Which of these 10 crystals of space group R-3m that contain boron has a volume per atom of 9.72 Å³, give or take 0.40 Å³? We go through them one by one, computing the volume per atom with PBE in VASP 6.6.1. We already know the mean atomic mass of all the candidates:

| candidate | mean atomic mass (u) |
|---|---|
| B3C2 | 11 |
| CsB3H2 | 28 |
| BP | 21 |
| B2Bi3 | 130 |
| In3B2 | 73 |
| NaB3 | 14 |
| AlB2P3 | 24 |
| Ta3B2N | 96 |
| YB | 50 |
| InB | 63 |

So, going by earlier results for crystals of space group R-3m that contain boron, a higher mean atomic mass mostly means a larger volume per atom, and that is how the candidate is chosen.

1. Beginning with BP, we get a volume per atom of 12.73 Å³.
2. The result is too high, so a crystal with a lower mean atomic mass comes next: B3C2, with a mean atomic mass of 11 u. It gives 8.43 Å³.
3. Following a straight line through the last two results lands at a mean atomic mass near 14 u. NaB3, at 14 u, is the nearest remaining match, and it gives 9.85 Å³.

So this is the crystal we were looking for.